The goal is a density of 3.882 g/cm³ for CdHg3Te3S (Pmm2), give or take 0.100 g/cm³. The question is what share of Hg replaced by Mg gets there. We use PBE calculations in VASP 6.6.1 to find out. Runs were possible at a fixed set of settings only. These were 0, 33.3, 66.7 and 100 %.

The first run is at 66.7 %. It gives 4.951 g/cm³.
The result is above the target. We need a second point to learn the direction. At 0 %, we get 6.877 g/cm³.
This made things worse. A run on the other side, at 100 %, gives 3.947 g/cm³.
That is within the tolerance, and the search ends.